Using CP2K 2026.2 at the PBE+D3 level, we search for the pressure at which the volume per atom of MgAg (CsCl type) equals 15.586 Å³ within 0.200 Å³. The available runs are restricted to settings of 0, 4, 8, 12 and 16 GPa.

The search starts at 0 GPa and returns 18.726 Å³. The value obtained so far is too high. Since pressure lowers the volume per atom, the next run used 4 GPa, which gave 17.543 Å³. A linear estimate from the last two runs gives about 10.6 GPa. The nearest setting that can be used is 12 GPa, yielding 16.010 Å³. The straight line through the preceding two runs meets the target at roughly 14.2 GPa. At the nearest available setting, 16 GPa, the result is 15.448 Å³. The result agrees with the target of 15.586 Å³ within the tolerance, which concludes the search.